The question addressed was at what biaxial strain in the (0001) plane the band gap of ZnS (P6_3mc) would be 2.482 eV, with a tolerance of 0.020 eV. It was answered by a series of r2SCAN calculations in VASP. Only the settings 0, +1, +2 and +3 % were accessible to the calculations.

Starting at +1 %, the calculation gave a value of 2.614 eV. Being too high, the result called for a second run, since one run alone did not indicate the direction. At 0 %, the value was 2.728 eV. A linear estimate from the last two runs placed the target near +2.2 %. The run was made at the closest available setting, +2 %, and gave 2.492 eV. The value was within the tolerance, so the search concluded after three runs.